Share of Cd replaced by Zn as a control on the lattice parameter c of BeCdTeSe (P3m1)

The target is a lattice parameter c of 6.7121 Å for BeCdTeSe (P3m1), within 0.0200 Å. We calculate with PBEsol in Quantum ESPRESSO to locate the share of Cd replaced by Zn that gives it. Runs are available at 0, 33.3, 66.7 and 100 % and at no other setting.

We start at 0 % and obtain 6.8469 Å.

With the first run at an end setting already too high, the search continues in the one direction left open. It tries 66.7 % and obtains 6.6148 Å.

The last two runs define a straight line that hits the target at about 39 %. We calculate at the nearest available setting, 33.3 %, which gives 6.7234 Å.

The result lies within the tolerance, which ends the search after three runs.